Using PBEsol+D3 in SIESTA, we search for the biaxial strain in the (0001) plane at which the minimum direct gap of ZnSe (wurtzite) equals 1.54 eV to within 0.01 eV. In answering this, we are restricted to the settings at which a run can be made, namely 0, +1, +2 and +3 %.

We begin at +1 %, where the calculation yields 1.50 eV. Since the result is too low and one point does not reveal the direction, we try +2 % next and obtain 1.38 eV. The last step went the wrong way, so we turn to the other side, to 0 %. It gives 1.54 eV. This meets the target of 1.54 eV within the tolerance, which brings the search to an end.

To summarise the procedure, the table lists every run described so far, in the sequence in which it was performed.

```
strain (%)	minimum direct gap (eV)
1	1.50
2	1.38
0	1.54
```